BaPd2Sb2 (P4/mmm): finding the biaxial strain in the (001) plane that gives the wanted in-plane stress

Here we look for a biaxial strain in the (001) plane that brings the in-plane stress of BaPd2Sb2 (P4/mmm) to -2.137 GPa. The tolerance is 0.200 GPa. The runs use r2SCAN in VASP 6.6.1. Only a fixed set of settings can be run: -2, -1, +1 and +2 %.

The first run, at -1 %, gives -1.111 GPa. The last value was too high. Since more stretching needs more tensile stress, the right move is toward -2 %. The result there is -2.240 GPa. Good, that is within the tolerance. No more runs are needed. Between the runs, interpolation gives about -1.91 % for exactly -2.137 GPa.